A target volume per atom of 14.65 Å³ for VPtSiGe (Pm), within 0.04 Å³, is approached by varying the biaxial strain in the (001) plane, with each run computed using PBEsol in GPAW 26.7.0. The search was confined to the discrete settings -3, -1.5, 0, +1.5 and +3 %.

The search is started at 0 %, where 14.89 Å³ is obtained. The current value was too high. Given that stretching a crystal usually gives it more volume, a run at -1.5 % was carried out, and 14.67 Å³ was found. This result is within the tolerance, so the search was concluded.